## Selection from crystals that contain selenium by effective electron mass

The aim was to find which of 12 crystals that contain selenium had an effective electron mass of 0.221 mₑ, within 0.010 mₑ. The effective electron mass was calculated for one candidate at a time with GLLB-SC in GPAW. The crystal structures had been relaxed with PBE beforehand.

For each candidate the band gap was known from earlier calculations, as listed in the following table.

```
candidate	band gap (eV)
BeCd2SeS2 (P3m1)	2.1
Mg3Te2Se (P6_3mc)	3.9
Zn2Be2SeS3 (P3m1)	3.4
MgGeSe2 (P3m1)	0.9
Ga4Se3S3 (P1)	2.3
Mg2Hg2TeSe3 (Cm)	1.0
Zn2Cd2Te3Se (Pmm2)	1.2
Mg3Hg3Se5S (Cm)	1.1
Zn3CdSe4 (Pmm2)	1.8
Zn5PbSe6 (P3m1)	1.8
Mg4Zn4Te5Se3 (Pm)	2.2
Ge3SeS5 (C2)	3.7
```

Earlier results for crystals that contain selenium showed that those with a larger band gap mostly had a larger effective electron mass. This guided the choice of candidates.

For Mg2Hg2TeSe3, the first candidate, the effective electron mass came out as 0.134 mₑ.

Too low, so the search moved to a larger band gap, choosing Zn2Cd2Te3Se at 1.2 eV. It gave 0.084 mₑ.

Against the rule of thumb, Zn2Cd2Te3Se took the result further from the target. The band gap was clearly not the only factor, and the search continued. Since the value fell short of the target, Zn3CdSe4, with its larger band gap of 1.8 eV, was taken next, giving 0.106 mₑ.

This was too low, so a crystal with a larger band gap came next: Ga4Se3S3, whose band gap was 2.3 eV. It gave 0.220 mₑ.

This was the crystal that was sought, and the search stopped after four runs.